Which of 13 crystals of space group I4/mmm that contain sulfur has an effective electron mass of 0.25 mₑ, within 0.04 mₑ? We calculate the effective electron mass for one candidate at a time with r2SCAN in VASP.

For reference, the following table lists the band gap of each candidate, taken from earlier calculations.

```
candidate	band gap (eV)
Pb5Te4S	0.7
CaS2	1.6
BaAg2S2	1.4
Pb3Te2S	0.6
SnPb4Se2S3	0.4
Na6SeS2	2.9
CdPb3Se2S2	0.3
Sc2SO2	2.2
Pb4TeSe2S	0.5
SrS2	1.9
NaAgS	2.2
K6SeS2	2.7
Na2HgS2	1.9
```

For crystals of space group I4/mmm that contain sulfur, a larger band gap has mostly gone along with a larger effective electron mass in earlier results. That trend guides which candidate to try. We begin with SrS2, whose effective electron mass comes out as 1.08 mₑ. That is too high, so we turn to a crystal with a smaller band gap: BaAg2S2, whose band gap is 1.4 eV. It gives 0.22 mₑ. This crystal fits the target of 0.25 mₑ, which ends the search.